A minimum direct gap of 2.111 eV, within 0.060 eV, is wanted from one of 13 crystals of space group Cm that contain phosphorus. Calculations with HSE06 in the unnamed code test the candidates one after another. PBEsol was used for the relaxation that preceded these calculations. The mean atomic mass is already known for each candidate.

```
candidate,mean atomic mass (u)
Ga3SbAsP,73
B4SbAsP2,38
AlGa2InAsP3,56
AlGa4InAs2P4,58
AlIn5As2P4,73
AlGa3As2P2,56
AlIn4Sb2P3,82
Al2In3SbP4,64
Al2In4Sb3P3,81
Al3SbAsP,51
Sc3GaP4,41
B3SbAsP,43
Cs4P2S5,69
```

For crystals of space group Cm that contain phosphorus, earlier results show that a higher mean atomic mass mostly goes with a smaller minimum direct gap. This guides the choice.

AlGa2InAsP3 is tried first. Its minimum direct gap is 2.268 eV. We need to come down, so we choose AlGa4InAs2P4, whose mean atomic mass is higher, at 58 u. This gives 2.144 eV. So this crystal is the one. The search took two runs.